### Finding the biaxial strain in the (001) plane that gives AuBr (P4_2/ncm) a chosen mean nearest-neighbour distance

We want to find the biaxial strain in the (001) plane at which AuBr (P4_2/ncm) has a mean nearest-neighbour distance of 2.485 Å, with a tolerance of 0.001 Å. To do this, we run PBE+D3(BJ) calculations in VASP 6.6.1 at several settings. Runs were not possible at arbitrary settings. We could use -1.6, -0.8, 0, +0.8 and +1.6 % and no others.

We begin at -0.8 % and obtain 2.489 Å. The value is above the target. With only one point we cannot yet say in which direction to move, so we try -1.6 % next and get 2.494 Å. The last two runs define a straight line, and it meets the target at about -0.16 %. Since 0 % is the nearest setting we can use, we run there and find 2.485 Å. The value is within the tolerance, which completes the search after three runs.